Finding the biaxial strain in the (110) plane that gives CdSe (zinc blende) a chosen volume per atom

For CdSe (zinc blende), a volume per atom of 28.82 Å³ is targeted, with a tolerance of 0.03 Å³. The biaxial strain in the (110) plane is varied, and each setting is calculated with PET-OMAD-S in UPET. The search is restricted to 0, +0.8, +1.6 and +2.4 %, since runs are possible at these settings alone.

The initial setting is +0.8 %. It gives 28.37 Å³. The value obtained so far was too low. It is known that stretching a crystal usually gives it more volume. The next run therefore used +2.4 %, on the side this points to. It gave 28.83 Å³. The result meets the target of 28.82 Å³ within the tolerance. No further run is needed, and the search ends after two runs.